Target: a longitudinal speed of sound of 5.95 km/s, within 0.10 km/s, among 11 crystals that contain aluminium. Each candidate is calculated in turn with PET-MAD-S 1.6 in UPET.

From earlier calculations, the volume per atom of each candidate is:

```
candidate             volume per atom (Å³)
CaAl2 (P6/mmm)                       22.46
Al5Ga2InAs6N2 (Pm)                   19.63
AlWS4 (C2/m)                         18.86
Al3In3Sb2AsP3 (Amm2)                 25.93
AlGa2N3 (I-4m2)                      11.06
Al5In3Sb8 (P3m1)                     31.47
Al2GaInSb4 (Cm)                      30.67
Al3In (I4/mmm)                       18.25
Al2CdCu (P-3m1)                      18.62
Al5Cu (P-3m1)                        15.17
Al8Sb4As3P (I-4m2)                   25.77
```

For crystals that contain aluminium, earlier results link a larger volume per atom to a lower longitudinal speed of sound in most cases. The choice of candidates follows that trend.

1. A first calculation for Al3In3Sb2AsP3 returns 4.76 km/s.
2. That is too low, so a crystal with a smaller volume per atom is next: Al5Ga2InAs6N2, with a volume per atom of 19.63 Å³. It gives 5.63 km/s.
3. The next choice follows a straight line through the last two results, which reaches the target at a volume per atom near 17.31 Å³. Nearest remaining is Al3In (18.25 Å³), with 4.60 km/s.
4. Al3In goes against the rule of thumb, showing that volume per atom does not fully determine the result. Further candidates follow. With the result too low, the search moves to AlGa2N3, whose volume per atom is 11.06 Å³, a smaller value. It yields 8.22 km/s.
5. A straight line through the last two results puts the target at a volume per atom of about 15.57 Å³. Of the remaining candidates, Al5Cu comes nearest (15.17 Å³), and it gives 5.89 km/s.

Target of 5.95 km/s met. This crystal is the one the search was after.